# Setting the volume per atom of SbSBr (Pnma) by varying the share of Sb replaced by Bi

At what share of Sb replaced by Bi does the volume per atom of SbSBr (Pnma) reach 26.23 Å³, to within 0.04 Å³? We answer this with PBE+D3(BJ) calculations in GPAW. Since calculations could be done at 0, 25, 50, 75 and 100 % only, the question must be answered among these values.

The first run, at 100 %, gives 26.80 Å³. Starting from the end of the range gave a value that was too high. That leaves settings on one side only. With 50 % the result is 26.42 Å³. From a straight line through the two latest points, the target should lie at roughly 25 %. A run at 25 %, the nearest setting to this, yields 26.22 Å³. Since this is within the tolerance of the target value, the search is complete after three runs.